Search for the strain along [100] under uniaxial stress that brings the maximum zone-centre phonon frequency without LO shift of ZnSiN2 (Pna2_1) to 928.45 cm⁻¹, within 0.50 cm⁻¹. The values are calculated with PBEsol in VASP 6.6.1. Only the following settings are available: -1.5, -0.75, 0, +0.75 and +1.5 %.

First run: +0.75 %, giving 920.45 cm⁻¹. The result is below the target. To find the direction, a second run is made at +1.5 %. Result: 917.76 cm⁻¹. The last two runs define a straight line. It hits the target near -1.48 %. The run at -1.5 %, the nearest setting, gives 928.32 cm⁻¹. That meets the tolerance, and the search stops after three runs.